This section determines the biaxial strain in the (0001) plane at which the density of W3MoSeS7 (P3m1) reaches 7.11 g/cm³, within 0.02 g/cm³. The question is answered by calculations with MACE-MPA-0+D3(BJ) in MACE 0.3.16. For this purpose, computations are limited to the values -1, 0, +1 and +2 %.

The first run, at 0 %, gives 7.23 g/cm³.

The result so far is too high. The relation that stretching a crystal usually lowers its density determines the side on which the search continues, and the calculation at +2 % yields 7.02 g/cm³.

Drawing a straight line through the two most recent runs gives an estimate of about +1.1 %. Of the available settings, +1 % lies nearest, and the run there gives 7.12 g/cm³.

This value lies within the tolerance, and the search concludes.